Using HSEsol in VASP 6.6.1, candidates among 9 sheets that contain tellurium are calculated one by one until one has an electron affinity within 0.03 eV of 3.62 eV. The crystal structures were relaxed beforehand with another method, rev-vdW-DF2. Known band gaps of the candidates, from earlier calculations, are listed below.

```
candidate,form,band gap (eV)
WTe2,2 layers,1.4
SnTe,single layer,0.8
GeBi2Te4,2 layers,1.0
MoTe2,single layer,1.6
GeSnSb4Te8,single layer,0.8
SnSb2Te4,single layer,0.8
CrGeTe3,2 layers,0.9
Mo2Te3Se,2 layers,1.3
PbSb2Te4,single layer,1.1
```

Earlier results for sheets that contain tellurium show that those with a larger band gap mostly have a smaller electron affinity. This guides the choice of the next candidate.

Starting with PbSb2Te4, the result is 4.37 eV.

That is too high, so a crystal with a larger band gap comes next: MoTe2, with a band gap of 1.6 eV. It gives 3.64 eV.

Match found. The search is complete after two runs.